We search 11 crystals of space group P-6m2 that contain ruthenium for a density of 9.013 g/cm³, within 0.300 g/cm³. Each candidate is calculated in turn with PBE in VASP. The mean atomic mass of each candidate is already known. It is listed below.

```json
[
  {"candidate": "CoRu2Mo", "mean atomic mass (u)": 89},
  {"candidate": "LaDyRu6B3C", "mean atomic mass (u)": 79},
  {"candidate": "PdIrRu2Si2", "mean atomic mass (u)": 93},
  {"candidate": "PtRu5", "mean atomic mass (u)": 117},
  {"candidate": "Al5Co3Ru2", "mean atomic mass (u)": 51},
  {"candidate": "TaRuN2", "mean atomic mass (u)": 78},
  {"candidate": "TiPdRu2Si2", "mean atomic mass (u)": 69},
  {"candidate": "Zn5Co3Ru2", "mean atomic mass (u)": 71},
  {"candidate": "Co2CuRu", "mean atomic mass (u)": 71},
  {"candidate": "Al5CuRu", "mean atomic mass (u)": 43},
  {"candidate": "NiPtRu2", "mean atomic mass (u)": 114}
]
```

For crystals of space group P-6m2 that contain ruthenium, a higher mean atomic mass mostly goes with a higher density. The choice of candidate follows this.

We start with TiPdRu2Si2, which gives 8.108 g/cm³. The result falls short of the target. We move to TaRuN2, with a higher mean atomic mass of 78 u, and get 11.992 g/cm³. The result exceeds the target. We move to Zn5Co3Ru2, with a lower mean atomic mass of 71 u, and get 8.877 g/cm³. This crystal matches the target. No further candidates are needed.